The following runs, performed with PBE in GPAW 26.7.0, seek the pressure that brings the density of ZnGaS2Cl (P2/m) to 3.823 g/cm³, with a tolerance of 0.020 g/cm³. Calculations are available only at the following settings: 0, 1.5, 3 and 4.5 GPa.

A first calculation at 0 GPa returns 3.670 g/cm³. So far the result is too low. It is known that pressure raises the density. The search therefore moves to 3 GPa, which yields 3.934 g/cm³. From the last two runs, a linear estimate puts the target at about 1.7 GPa. Of the settings available, 1.5 GPa lies closest, and there the result is 3.811 g/cm³. This value meets the target of 3.823 g/cm³ within the tolerance, which concludes the search.